Calculations with LAK, performed in VASP 6.6.1, are used to locate the strain along [001] under uniaxial stress at which AlIn2N3 (Imm2) has a minimum direct gap of 1.297 eV, within 0.006 eV. Before these calculations, the structures were relaxed with a different method, PBEsol. Calculations are available only at the following settings: -3.6, -2.4, -1.2 and 0 %.

Starting at 0 % gives a value of 1.283 eV. The search began at the very edge of the available settings, and that first result fell short. The next step was therefore -1.2 %, and it produced 1.314 eV. No setting met the target. The results at -1.2 % and 0 %, which are neighbouring settings, bracket 1.297 eV, yet neither lies within the tolerance. The closer of the two is 0 %, at 1.283 eV, and a straight-line interpolation between them reaches the target near -0.5 %.